## Screening of films with (010) faces for a target electron affinity

Sought: which of 12 films with (010) faces has an electron affinity of 4.42 eV, within 0.10 eV. The electron affinity is calculated with HSE06@PBE in GPAW, one candidate at a time. A separate PBEsol relaxation preceded these calculations.

Values of band gap from earlier calculations are given for each candidate in the table below.

\begin{tabular}{lrrr}
\hline
candidate & crystal structure & film & band gap (eV) \\
\hline
Zn2CdHgS4(010) & Cm & 3.9 Å & 3.5 \\
GeSnO4(010) & P2\_1/c & 4.9 Å & 2.8 \\
Ge5Te3S2(010) & Cm & 8.0 Å & 1.2 \\
Al3InN4(010) & Cm & 8.0 Å & 2.8 \\
Ga4SbAsP2(010) & Cm & 4.0 Å & 2.2 \\
NbNO(010) & P2\_1/c & 10.0 Å & 1.9 \\
NaLiY2Se4(010) & C2/m & 4.1 Å & 3.8 \\
Cs2HfS3(010) & P2\_1/m & 7.7 Å & 3.6 \\
Li2TaNbO6(010) & Amm2 & 6.6 Å & 6.0 \\
Cd3TeSeS(010) & Cm & 8.7 Å & 2.3 \\
Cd2SeS(010) & Pmc2\_1 & 21.9 Å & 1.8 \\
ZrHfO4(010) & P2\_1/m & 6.9 Å & 6.3 \\
\hline
\end{tabular}

Earlier results for films with (010) faces show that those with a larger band gap mostly have a smaller electron affinity. This was used to guide the choice.

First candidate: Al3InN4(010). Result: 3.48 eV.

The result is too low, so a crystal with a smaller band gap is taken next: Cd2SeS(010), with 1.8 eV. It gives 4.46 eV.

The target of 4.42 eV is met by this crystal. The search is complete after two runs.